Among 8 crystals that contain tungsten, which has a Fermi velocity of 7.1 ×10⁵ m/s, within 0.1 ×10⁵ m/s? To find out, we calculated the Fermi velocity of one candidate at a time with LDA+SOC in FLEUR. All structures were taken from an earlier relaxation with PBEsol.

Before the search, the mean atomic mass of each candidate was already available. It is listed below.

```json
[
  {"candidate": "W2Mo (I4/mmm)", "mean atomic mass (u)": 155},
  {"candidate": "NbW2 (I4/mmm)", "mean atomic mass (u)": 154},
  {"candidate": "NbW2 (CdI2 type)", "mean atomic mass (u)": 154},
  {"candidate": "VW2 (Fmmm)", "mean atomic mass (u)": 140},
  {"candidate": "W2Mo (CdI2 type)", "mean atomic mass (u)": 155},
  {"candidate": "TiW2 (CdI2 type)", "mean atomic mass (u)": 139},
  {"candidate": "TaW2 (CdI2 type)", "mean atomic mass (u)": 183},
  {"candidate": "TaW2 (I4/mmm)", "mean atomic mass (u)": 183}
]
```

In earlier results for crystals that contain tungsten, the mean atomic mass and the Fermi velocity mostly rise together, so that a higher mean atomic mass goes with a higher Fermi velocity. We use this to pick candidates.

The first candidate is TaW2 (CdI2 type), whose Fermi velocity comes out as 7.7 ×10⁵ m/s. This is above the target, so we turned to W2Mo (I4/mmm), whose mean atomic mass of 155 u is lower. Its result is 7.1 ×10⁵ m/s. This crystal is the one we were looking for, and the search ends here.